For ZnTe (wurtzite), I searched for the biaxial strain in the (11-20) plane that sets its in-plane stress to 1.36 GPa, within 0.30 GPa, using Stillinger-Weber in LAMMPS. Only the following settings could be computed: -3, -1.5, +1.5 and +3 %.

The first calculation, at +3 %, comes out at 2.43 GPa. So far the value was too high. It is well established that more stretching needs more tensile stress, so the next setting to try was -1.5 %, and it gave -1.28 GPa. A straight line through the last two runs reaches the target at about +1.7 %. The nearest setting available is +1.5 %, and it gives 1.22 GPa. That result lies within the tolerance, so three runs were all it took.